Strain along [11-20] under uniaxial stress as a route to a target mean nearest-neighbour distance in MgTe (wurtzite)

At which strain along [11-20] under uniaxial stress does the mean nearest-neighbour distance of MgTe (wurtzite) reach 2.785 Å, within 0.001 Å? Calculations with HSE06 in VASP 6.6.1 answer this. Only -3, -2, -1 and 0 % are possible as settings for the runs.

The search starts at 0 %. The result is 2.796 Å. The current result is too high, and stretching a crystal usually moves its atoms apart. The search therefore continues with -1 %, which gives 2.790 Å.

Drawing a straight line through the last two results puts the target near -1.8 %. The next run is at -2 %, the nearest setting available, and gives 2.785 Å. This is within tolerance: 2.785 Å at -2 %. The search stops here, after three runs.